Screening films that contain arsenic by work function

Among 14 films that contain arsenic, the search looks for a work function of 5.4 eV, within 0.1 eV. Each candidate receives its own calculation with LDA in VASP 6.6.1. The table below lists the mean nearest-neighbour distance for each candidate, taken from earlier calculations.

\begin{tabular}{lrrr}
\hline
candidate & crystal structure & film & mean nearest-neighbour distance (Å) \\
\hline
Cu3PdAs2(001) & P-4m2 & 5.9 Å & 2.578 \\
B3SbAs2(100) & Imm2 & 5.2 Å & 2.060 \\
Nb2AsP(010) & Imm2 & 5.1 Å & 2.487 \\
NbAs(110) & I4\_1md & 7.3 Å & 2.520 \\
PdAs2(001) & C2/c & 13.3 Å & 2.418 \\
BeSnAs2(11-20) & R3m & 5.9 Å & 2.318 \\
CuAsN2(110) & I-42d & 6.4 Å & 1.820 \\
B3SbAsP(11-20) & P3m1 & 5.1 Å & 1.990 \\
Ga3SbAsP(100) & Imm2 & 6.0 Å & 2.416 \\
InPd2As(100) & Pmn2\_1 & 3.5 Å & 2.480 \\
AlGaSbAs(11-20) & R3m & 6.2 Å & 2.479 \\
In3SbAs2(010) & – & 9 Å, As at the surface & 2.826 \\
RbKRe4As4(010) & C2/m & 7.9 Å & 2.627 \\
SrAgAs(11-20) & P6\_3/mmc & 6.7 Å & 2.712 \\
\hline
\end{tabular}

Earlier results for films that contain arsenic show that those with a larger mean nearest-neighbour distance mostly have a smaller work function. This guides the choice of candidates.

1. The search starts with B3SbAs2(100), whose work function comes out at 5.6 eV.
2. Too high. A candidate with a larger mean nearest-neighbour distance follows, namely BeSnAs2(11-20) at 2.318 Å, and yields 5.4 eV.

The crystal therefore fits the target, which ends the search.